### Search for the biaxial strain in the (001) plane at which Sc3In2N5 (I4/mmm) reaches a target volume per atom

This section describes a search for the biaxial strain in the (001) plane that brings the volume per atom of Sc3In2N5 (I4/mmm) to 12.590 Å³, with a tolerance of 0.010 Å³. All runs use RPBE in VASP. Runs are possible at the following settings only: 0, +0.5, +1 and +1.5 %.

The first run is made at 0 % and gives 12.438 Å³. Because stretching a crystal usually gives it more volume and the current value is too low, +1 % is chosen for the next run. It yields 12.584 Å³. The target is met at +1 %, where the value is 12.584 Å³. The search required two runs.